The minimum direct gap of Ga3In5Se6S2 (P3m1) as a function of strain along [0001] under uniaxial stress

The aim is to find the strain along [0001] under uniaxial stress that brings the minimum direct gap of Ga3In5Se6S2 (P3m1) to 0.47 eV within 0.01 eV, using PBE+D3(BJ) calculations performed in VASP. The available runs are restricted to the settings -1.6, -0.8, 0, +0.8 and +1.6 %.

The initial run is made at 0 % and gives 0.52 eV. This is above the target, and a single run does not show in which direction to move. A second run is therefore made at +0.8 %. It gives 0.58 eV.

A straight line through the last two runs reaches the target at about -0.67 %. The nearest available setting is -0.8 %, which gives 0.47 eV. This lies within the tolerance, and the search is complete after three runs.

A record of all runs, in the sequence performed, is given in the table below.

| strain (%) | minimum direct gap (eV) |
|---|---|
| 0 | 0.52 |
| 0.8 | 0.58 |
| -0.8 | 0.47 |